### A search over pressure for a target density in TeSe5 (C2)

The question is at which pressure the density of TeSe5 (C2) reaches 4.929 g/cm³, within 0.050 g/cm³. We answer it with PBE calculations in CP2K 2026.2. For this question, only the settings 0, 1.5, 3 and 4.5 GPa are open to us in the runs.

At 4.5 GPa, the first calculation gives 5.948 g/cm³. Known from physics: pressure raises the density. With the current value too high, the search moves to 3 GPa and obtains 5.723 g/cm³. Since the last step moved toward the target but fell short, we continue in the same direction to 1.5 GPa, which yields 5.423 g/cm³. From a linear estimate through the two most recent runs, the target should lie at about -1.0 GPa. The next run is at 0 GPa, the nearest available setting, and gives 4.915 g/cm³. The target is reached within the tolerance after four runs, and the search is complete.